**Finding a target defect formation energy in boron vacancies**

This search covers 16 boron vacancies. The target is a defect formation energy of 3.13 eV, within 0.10 eV, and each candidate gets its own PET-OMat-S run in UPET.

For each candidate, the outward shift of the neighbours is known from earlier calculations:

```json
[
  {"candidate": "FeCoB2", "crystal structure": "Pmn2_1", "defect": "B vacancy (site 1 of 2), cell of 31 atoms", "mean outward shift of neighbours (Å)": 0.0},
  {"candidate": "GaBBi2", "crystal structure": "P3m1", "defect": "B vacancy, cell of 35 atoms", "mean outward shift of neighbours (Å)": -0.1},
  {"candidate": "TiNbB2", "crystal structure": "Amm2", "defect": "B vacancy (site 2 of 2), cell of 27 atoms", "mean outward shift of neighbours (Å)": 0.1},
  {"candidate": "Co9Ge4B2", "crystal structure": "I-42m", "defect": "B vacancy, cell of 29 atoms", "mean outward shift of neighbours (Å)": 0.0},
  {"candidate": "LaAl2Ru2B", "crystal structure": "P4/mmm", "defect": "B vacancy, cell of 23 atoms", "mean outward shift of neighbours (Å)": 0.1},
  {"candidate": "BaB6", "crystal structure": "Pm-3m", "defect": "B vacancy, cell of 27 atoms", "mean outward shift of neighbours (Å)": 0.1},
  {"candidate": "YB4", "crystal structure": "P4/mbm", "defect": "B vacancy (site 1 of 3), cell of 39 atoms", "mean outward shift of neighbours (Å)": 0.0},
  {"candidate": "BP", "crystal structure": "wurtzite", "defect": "B vacancy, cell of 35 atoms", "mean outward shift of neighbours (Å)": 0.0},
  {"candidate": "CrB2", "crystal structure": "P6/mmm", "defect": "B vacancy, cell of 23 atoms", "mean outward shift of neighbours (Å)": -0.1},
  {"candidate": "GaB5As6", "crystal structure": "Pmm2", "defect": "B vacancy (site 3 of 3), cell of 23 atoms", "mean outward shift of neighbours (Å)": 0.0},
  {"candidate": "Al2BP3", "crystal structure": "I-4m2", "defect": "B vacancy, cell of 29 atoms", "mean outward shift of neighbours (Å)": 0.2},
  {"candidate": "GdB6", "crystal structure": "Pm-3m", "defect": "B vacancy, cell of 27 atoms", "mean outward shift of neighbours (Å)": -0.1},
  {"candidate": "LaCo2B2", "crystal structure": "I4/mmm", "defect": "B vacancy, cell of 24 atoms", "mean outward shift of neighbours (Å)": 0.0},
  {"candidate": "B2SbAs", "crystal structure": "R3m", "defect": "B vacancy (next to 3 As and 1 Sb), cell of 27 atoms", "mean outward shift of neighbours (Å)": 0.0},
  {"candidate": "B4SbP3", "crystal structure": "P-43m", "defect": "B vacancy, cell of 31 atoms", "mean outward shift of neighbours (Å)": -0.1},
  {"candidate": "Fe3CoB4", "crystal structure": "Amm2", "defect": "B vacancy (site 1 of 3), cell of 23 atoms", "mean outward shift of neighbours (Å)": 0.0}
]
```

For boron vacancies, those with a larger outward shift of the neighbours mostly have a higher defect formation energy. We use this to choose the next candidate. The search begins with the B vacancy in B2SbAs. The result is 1.12 eV. The value is below the target. We move to a larger outward shift of the neighbours and try the B vacancy in TiNbB2 (0.1 Å), which gives 3.08 eV. This is the crystal we wanted. We stop here.